This search varies the biaxial strain in the (0001) plane for SiC (R3m). The target is a density of 3.153 g/cm³, give or take 0.010 g/cm³. The calculations use PBEsol in Quantum ESPRESSO. Runs are possible only at -1.2, 0, +1.2 and +2.4 %.

First run: at 0 %, the value is 3.223 g/cm³.

The current value is too high. The next setting follows from physics, because stretching a crystal usually lowers its density. We choose +1.2 %. It yields 3.155 g/cm³. This is close enough to the target of 3.153 g/cm³. The search is complete.